Which of 14 crystals of space group Immm has a net spin moment per atom of 0.376 μB, within 0.080 μB? To answer this, we calculated the net spin moment per atom of the candidates one at a time, with PBE+U in VASP 6.6.1. The volume per atom of each candidate is known from earlier calculations and is listed in the table below.

| candidate | volume per atom (Å³) |
|---|---|
| EuIn6Ag6 | 22.1 |
| GdCr6Ga6 | 14.9 |
| Gd3AuB4 | 17.0 |
| Cr2In6SnO8 | 17.5 |
| BaSrV2O7 | 13.4 |
| EuFe10Mo2 | 13.5 |
| Gd3Pd4Si4 | 18.4 |
| EuIn6Fe6 | 17.8 |
| Gd3Ga8Cu3 | 18.2 |
| Gd3Ga8Au2Hg | 20.1 |
| EuGa6Fe2Pt4 | 16.4 |
| GdAl6Cu6 | 14.8 |
| LaEuCo2Ge4 | 19.1 |
| SrMn3Fe4O12 | 10.7 |

Since earlier work on crystals of space group Immm found that a larger volume per atom usually accompanies a larger net spin moment per atom, the candidates were chosen with this in mind. The search opened with GdAl6Cu6, which gave 0.000 μB. Since the value lay below the target, the next candidate was EuGa6Fe2Pt4, which has a larger volume per atom of 16.4 Å³, and its calculation returned 0.000 μB. This is too low, so we turned next to a crystal with a larger volume per atom, namely EuIn6Fe6, whose volume per atom is 17.8 Å³. It gave 0.407 μB. That matches the target of 0.376 μB, and the search was complete.